The question is this. At which biaxial strain in the (001) plane does the density of NbCo4Mo (F-43m) reach 9.571 g/cm³, within 0.010 g/cm³? We answer it with calculations using SevenNet-0 in SevenNet 0.13.0. Not every setting can be computed. The runs are limited to -3.6, -2.4, -1.2 and 0 %.

Our first run is at 0 %. It yields 9.415 g/cm³.

Here the result is too low. Since stretching a crystal usually lowers its density, we can tell where to look rather than guess. The next run uses -2.4 %, and it yields 9.569 g/cm³. This meets the target of 9.571 g/cm³ within the tolerance. The search took two runs.